## Identifying, among point defects in crystals that contain nitrogen, a crystal with the required change in volume per atom

To identify, among 13 point defects in crystals that contain nitrogen, a crystal with a change in volume per atom of 3.321 % to within 0.100 %, PBEsol calculations in VASP are carried out for one candidate after another. The table below lists the distance to the site's neighbours of each candidate, taken from calculations carried out previously.

| candidate | crystal structure | defect | mean distance to neighbours (Å) |
|---|---|---|---|
| Zr2TaC2N | I4/mmm | W-doped, cell of 30 atoms | 2.2194 |
| Al3Ga3PN5 | P1 | 6.67% S | 2.3237 |
| Ti2CN | R-3m | 6.25% Pb | 2.2810 |
| YGa3In2N6 | P3m1 | 5.56% C | 2.0816 |
| TiMo3C2N2 | P-3m1 | 12.5% O | 2.1810 |
| Ga6PN5 | P3m1 | 6.67% O | 2.0619 |
| TiMoN2 | P-3m1 | P-doped, cell of 36 atoms | 2.2837 |
| VFeN2 | P-4m2 | W-doped, cell of 32 atoms | 1.9497 |
| Nb4Al2CN | P-3m1 | 6.25% Sb | 2.5878 |
| AlIn3N4 | Pm | O-doped, cell of 32 atoms | 2.1372 |
| ScAlInN3 | P3m1 | 16.7% O | 2.4639 |
| ScAlGaN3 | I4mm | Zn-doped, cell of 30 atoms | 2.1995 |
| GaAlN2 | Cm | C-doped, cell of 24 atoms | 1.9538 |

The choice is guided by earlier results for point defects in crystals that contain nitrogen, in which the change in volume per atom is mostly larger where the distance to the site's neighbours is larger.

The first candidate is O-doped AlIn3N4, whose change in volume per atom comes out at 0.606 %. As the result falls short of the target, the next candidate should have a larger distance to the site's neighbours. ScAlInN3 with 16.7% O, with 2.4639 Å, yields 3.561 %. To lower the result, a candidate with a smaller distance to the site's neighbours is needed, and Al3Ga3PN5 with 6.67% S (2.3237 Å) is calculated next, giving 3.344 %. This crystal therefore meets the requirement, and the search is complete.